This section looks for a crystal among 16 crystals of three elements whose minimum direct gap is 2.89 eV, within 0.20 eV. Candidates are calculated one after another with r2SCAN+D3(BJ) in VASP. Earlier calculations give the formation energy for every candidate, as listed here.

| candidate | structure | formation energy (eV/atom) |
|---|---|---|
| MgGeO3 | R-3 | −2.449 |
| ZnAl2O4 | spinel | −2.983 |
| BiSbTe3 | P2/m | −0.199 |
| Zr2SeS3 | P3m1 | −1.593 |
| LiSbS2 | R-3m | −0.820 |
| MgZnI4 | P2/m | −1.136 |
| AlAuS2 | I-42d | −0.754 |
| WMoSe4 | P-6m2 | −0.683 |
| ZrHfS4 | P-3m1 | −1.880 |
| AlB7N8 | P-6m2 | −1.005 |
| Mg4SiGe | R-3m | −0.277 |
| H8Se3C16 | P2_12_12_1 | 0.097 |
| PtSnS4 | P3m1 | −0.532 |
| SrPbF4 | P4/nmm | −3.335 |
| GeSeS | P2/m | −0.251 |
| Sn4SeS7 | P3m1 | −0.558 |

Earlier results for crystals of three elements show that those with a higher formation energy mostly have a smaller minimum direct gap. This guides the choice of candidates.

A first calculation for MgGeO3 yields a minimum direct gap of 5.02 eV.

The result exceeds the target. Moving to a higher formation energy, the next candidate is MgZnI4 (−1.136 eV/atom), which gives 2.81 eV.

The target of 2.89 eV is met by MgZnI4, at 2.81 eV, and the search ends after two runs.